Finding a set electron affinity among films with (110) faces that contain tellurium

Which of 13 films with (110) faces that contain tellurium has an electron affinity of 3.72 eV, within 0.05 eV? Runs with PBE in GPAW 26.7.0 test one candidate at a time. These calculations start from structures relaxed with another method, PBEsol.

The band gap of every candidate is known from earlier calculations:

| candidate | crystal structure | film | band gap (eV) |
|---|---|---|---|
| SiTe2(110) | I-42d | 11.1 Å | 0.971 |
| ZnCdTe2(110) | I-42d | 8.9 Å | 1.655 |
| HgTe(110) | zinc blende | 9.2 Å | 0.693 |
| PbTe(110) | rock salt | 18.2 Å | 0.754 |
| Pb5TeSe4(110) | C2/m | 8.2 Å | 1.008 |
| In2TeS(110) | Pmn2_1 | 7.8 Å | 0.799 |
| BeTe(110) | zinc blende | 5.9 Å | 1.109 |
| Hg2TeSe(110) | Pmc2_1 | 7.7 Å | 0.702 |
| Pb3TeSe2(110) | I4/mmm | 6.2 Å | 0.951 |
| CdTe(110) | zinc blende | 9.2 Å | 1.548 |
| ZnTe(110) | zinc blende | 19.3 Å | 1.652 |
| Hg5Te3Se2(110) | – | 12 Å, Se at the surface | 0.294 |
| InTe(110) | C2/m | 8.3 Å | 0.433 |

Earlier data on films with (110) faces that contain tellurium: band gap and electron affinity mostly move in opposite directions. So a larger band gap points to a smaller electron affinity. This guides the selection.

Run 1 is for Pb5TeSe4(110). It gives 3.44 eV.

This is too low. The next choice is PbTe(110), whose band gap is smaller, at 0.754 eV. It gives 3.73 eV.

This is the crystal we were looking for. No further candidate is needed.